### Which strain along [001] under uniaxial stress gives BP (zinc blende) the mean nearest-neighbour distance we want?

At which strain along [001] under uniaxial stress does the mean nearest-neighbour distance of BP (zinc blende) reach 1.952 Å, to within 0.001 Å? Calculations with HSE06 in the unnamed code can answer that. Runs are possible at -2.4, -1.6, -0.8 and 0 %, and at no other settings.

Starting at 0 %, the calculation gives 1.959 Å. It is well established that stretching a crystal usually moves its atoms apart. Given that the current value is too high, −0.8 % is the natural next choice, and it yields 1.956 Å. By a linear estimate from the last two runs, the target lies near −1.87 %. The run at −1.6 %, the nearest setting available, gives 1.952 Å. This lands close enough to the target of 1.952 Å, and the search stops there.